The search covers 12 crystals that contain manganese, and ends when a candidate with a maximum atomic spin moment of 3.982 μB, within 0.100 μB, is found. Each PBE calculation is done in SIESTA. Each candidate's volume per atom is already known from earlier work and is given in the table below.

| candidate | volume per atom (Å³) |
|---|---|
| Mn3SnO (P-4m2) | 14.8 |
| TaMnAlRu (F-43m) | 14.2 |
| MnNi6Pd (P4/mmm) | 11.8 |
| Mn2AlB2 (Cmmm) | 9.1 |
| Mn4Te2SeS (R3m) | 27.7 |
| Mn2ZnCd (P4/mmm) | 15.7 |
| KMnSb (P4/nmm) | 29.0 |
| MnTl2CoI6 (P-3m1) | 36.8 |
| Ti2MnFe (P4/mmm) | 13.2 |
| MnZn4 (Im-3m) | 17.5 |
| MnCu3Sb2 (P4mm) | 17.5 |
| LiMnPO4 (R-3) | 12.2 |

In earlier results for crystals that contain manganese, those with a larger volume per atom have mostly had a larger maximum atomic spin moment. This trend, which holds for crystals that contain manganese, is used to guide the choice. The first candidate is MnTl2CoI6, with a maximum atomic spin moment of 4.350 μB. As the result is too high, the search moves to a smaller volume per atom, choosing KMnSb (29.0 Å³). This gives 4.041 μB. With 4.041 μB, KMnSb meets the target of 3.982 μB. This required two runs in all.